### Which of the crystals with the rock-salt structure has the wanted melting point

We have 9 crystals with the rock-salt structure. We want one whose melting point is 2067.6 K, give or take 50.0 K. Candidates are calculated one by one with PBEsol in VASP. A machine-learned potential gave a first melting point, which was then corrected to PBEsol.

We start from known values. Earlier calculations give the formation energy listed here for each candidate.

```
candidate  formation energy (eV/atom)
PbSe                          −0.5406
SnTe                          −0.2918
YSb                           −1.1972
TiC                           −0.9188
SrSe                          −2.0711
BaTe                          −1.7919
PbS                           −0.5530
BaSe                          −2.0318
YS                            −2.1443
```

We use a rule from earlier results for crystals with the rock-salt structure. A higher formation energy usually comes with a lower melting point. This guides the choice. We begin with YS. It gives 2542.3 K. That is too high. So we pick a crystal with a higher formation energy: BaTe, whose formation energy is −1.7919 eV/atom. It gives 1965.2 K. The last two results, joined by a straight line, point to a formation energy of roughly −1.8544 eV/atom. Next: BaSe (−2.0318 eV/atom), result 2073.2 K. That matches 2067.6 K. The search ends after three runs.